Goal: among 13 films that contain boron, find one with an electron affinity of 2.653 eV within 0.080 eV. Each candidate is calculated in turn with HSE06@PBE using GPAW 26.7.0. Structures used here were relaxed beforehand with r2SCAN.

Listed below is the band gap for each candidate, taken from earlier calculations.

| candidate | crystal structure | film | band gap (eV) |
|---|---|---|---|
| GaBP2(11-20) | R3m | 7.1 Å | 1.51 |
| B3P2N(100) | Imm2 | 9.0 Å | 1.98 |
| Al2GaB3N6(10-10) | P31m | 4.3 Å | 3.22 |
| GaBN2(11-20) | P3m1 | 8.6 Å | 3.31 |
| B4PN3(010) | Cm | 6.8 Å | 2.37 |
| RbBSe3(001) | P2_1/c | 8.9 Å | 2.68 |
| BN(110) | zinc blende | 7.6 Å | 3.94 |
| AlBN2(11-20) | R3m | 5.7 Å | 3.95 |
| GaB2N3(100) | Imm2 | 8.2 Å | 3.48 |
| AlB2N3(010) | Cc | 12.1 Å | 3.81 |
| ZrBN2Cl(100) | I-4m2 | 7.8 Å | 3.90 |
| BAs(110) | zinc blende | 6.8 Å | 1.26 |
| Al2In2BP5(010) | Cm | 7.7 Å | 1.97 |

For films that contain boron, a larger band gap has mostly gone with a smaller electron affinity in earlier results. The choice is guided by that. A first calculation, for AlBN2(11-20), returns 2.257 eV. With the value too low, GaBN2(11-20) is tried next for its smaller band gap of 3.31 eV. Result: 2.679 eV. With a result matching 2.653 eV, this crystal is the one looked for. It took two runs.